Shear strain between [001] and [110] needed for the target minimum direct gap of MgS (rock salt)

Using PBE in the unnamed plane-wave code, we search for the shear strain between [001] and [110] at which the minimum direct gap of MgS (rock salt) equals 3.61 eV within 0.01 eV. Runs are possible only at 0, +1.8, +3.6 and +5.4 %.

The first run, at +3.6 %, gives 3.42 eV. This falls short of the target. To learn the direction, we run at +5.4 % and get 3.32 eV. By a straight line through the last two points, the target lies near +0.2 %. At 0 %, the closest available, the result is 3.60 eV. The result meets the target of 3.61 eV within tolerance, and the search is complete.